For Ti3TaSi4 (Pmmm), the biaxial strain in the (001) plane is sought at which the volume per atom comes to 14.812 Å³ (within 0.020 Å³). Calculations with PET-OMAD-S in UPET 0.3.1 were used for this. Only a fixed set of settings can be used for the runs, namely -0.8, 0, +0.8 and +1.6 %.

Starting at 0 %, the result is 14.559 Å³. The value so far is too low. Since stretching a crystal usually gives it more volume, the next run uses +1.6 %, which gives 14.804 Å³. The result is close enough to the target of 14.812 Å³, and two runs were needed in total.